# Reaching a target lattice parameter a in Pb2SeS (P4/mmm) by adjusting the pressure

For Pb2SeS (P4/mmm), the aim is a lattice parameter a of 4.2512 Å, within 0.0050 Å. The pressure is varied, and each setting is calculated with PBE in ABINIT. No settings other than 0, 1, 2, 3 and 4 GPa can be run.

At 0 GPa, the first calculation gives 4.3278 Å. So far the value is too high. The relevant fact is that pressure usually shortens the lattice parameters. Accordingly, 2 GPa is tried next. Its result is 4.2747 Å. The last two runs define a straight line that meets the target at roughly 2.9 GPa. The setting 3 GPa lies closest to this. It gives 4.2508 Å. With this value the target is reached within the tolerance. The search is complete.